Calculations with PBEsol in Quantum ESPRESSO tell us at which share of Ba replaced by Ca the lattice parameter a of BaZrO3 (I4/mcm) equals 5.8323 Å within 0.0100 Å. The available runs use 0, 25, 50, 75 and 100 %, and nothing lies in between.

The search begins at 0 %, which gives 5.9104 Å.

The search starts at the end of the available range, but the value there is too high. As a result, every remaining candidate lies on one side, and 50 % comes next. It yields 5.7355 Å.

A straight line through the last two runs reaches the target at about 22 %. The nearest available setting is 25 %, and it gives 5.8313 Å.

That is close enough to the target of 5.8323 Å, and the search ends here.

All runs from the steps above appear in the table below, in the sequence in which they take place.

| share replaced (%) | a (Å) |
|---|---|
| 0 | 5.9104 |
| 50 | 5.7355 |
| 25 | 5.8313 |